## Searching crystals that contain rubidium for a target formation energy

This search goes through 10 crystals that contain rubidium looking for a formation energy of -2.470 eV/atom within 0.090 eV/atom. The formation energy of each candidate comes from a separate LDA calculation in VASP. For reference, the candidates and their volumes per atom from earlier calculations are:

| candidate | structure | volume per atom (Å³) |
|---|---|---|
| RbW2O6 | Fd-3m | 14.99 |
| RbInCuN2 | P-4m2 | 18.64 |
| Cs2Rb2WSeO6 | P3 | 22.53 |
| RbLiTa2O6 | Pmm2 | 12.50 |
| RbNa5S6 | Amm2 | 22.72 |
| Rb2KTa3O9 | P3m1 | 12.68 |
| RbKW2O6 | Fm-3m | 12.03 |
| RbLi2PbSe4 | I4mm | 22.91 |
| Rb4WSeO6 | P3 | 21.34 |
| CsRbAl2BrCl5 | Imm2 | 26.71 |

Previous results for crystals that contain rubidium show formation energy mostly increasing with volume per atom, so the candidates are chosen with that in mind.

The first candidate is RbInCuN2, and its formation energy comes out at 0.284 eV/atom.

We need to come down, so we try RbKW2O6, whose volume per atom of 12.03 Å³ is smaller. The calculation gives -2.528 eV/atom.

The result lies within the tolerance, which makes this crystal the answer.